This problem asks for the biaxial strain in the (110) plane that brings the band gap of InP (zinc blende) to 0.70 eV, within 0.02 eV. Each run is an HSE06 calculation in PySCF. The structures entering these calculations were taken from an earlier relaxation with PBE. A run may be performed at each of the settings -1.2, 0, +1.2 and +2.4 %, but at no other setting.

The first run, at −1.2 %, gives 1.13 eV. The first run, at the extreme setting, gave a value that was too high, which leaves only one direction open. The run at 0 % comes next and yields 1.09 eV. The last step was in the right direction but not large enough, and the next run, at +2.4 %, gives 0.71 eV. This is within the tolerance, and the search ends here.